This section determines the pressure at which the mean nearest-neighbour distance of Co3Rh (P-6m2) reaches 2.4542 Å, within 0.0040 Å. The answer is obtained from CHGNet 0.3.0 calculations in the chgnet package. The available runs are restricted to the settings 0, 5, 10 and 20 GPa.

The initial run is made at 0 GPa and gives 2.5020 Å. It is known that pressure usually brings the atoms closer together. With the present value too high, the appropriate next setting is 5 GPa, and it gives 2.4741 Å. The last two results, joined by a straight line, reach the target at roughly 8.6 GPa. At 10 GPa, the nearest available setting, the result is 2.4535 Å. The result agrees with the target of 2.4542 Å within the tolerance, so no further run is needed.